Which of 13 crystals of space group I-4 has a band gap of 1.5 eV, within 0.1 eV? We calculate the band gap with PBE in Quantum ESPRESSO, one candidate at a time. The volume per atom of each candidate is known from earlier calculations and is listed in the table below.

| candidate | volume per atom (Å³) |
|---|---|
| GaPSe4 | 27.9 |
| Ag2GePbSe4 | 29.7 |
| ZnIn2Se4 | 28.3 |
| Si4GePbN8 | 11.2 |
| TiSnSe4 | 31.9 |
| ZrHfGe2O8 | 10.7 |
| TaMoSb2O8 | 13.2 |
| SiCO4 | 10.8 |
| Au2GePbSe4 | 29.1 |
| KLi2AgF4 | 14.2 |
| SrCaScVO6 | 12.0 |
| Hf5GeN8 | 13.3 |
| ZnGa2Te4 | 31.4 |

For crystals of space group I-4, earlier results suggest that the band gap is mostly smaller where the volume per atom is larger. We use this as a guide. We start with SiCO4, which gives 7.0 eV. Because the last result is too high, the next choice is ZnGa2Te4, a crystal with a larger volume per atom (31.4 Å³). It gives 1.0 eV. We next take Ag2GePbSe4, whose volume per atom of 29.7 Å³ is closest to the linear estimate of 29.7 Å³ from the last two results. It gives 0.5 eV. This goes against the rule: Ag2GePbSe4 is further from the target, not closer. The volume per atom evidently does not decide everything, and the search goes on. Because the last result is too low, the next choice is GaPSe4, a crystal with a smaller volume per atom (27.9 Å³). It gives 1.5 eV. This crystal meets the target within the tolerance, and no further candidates need to be checked.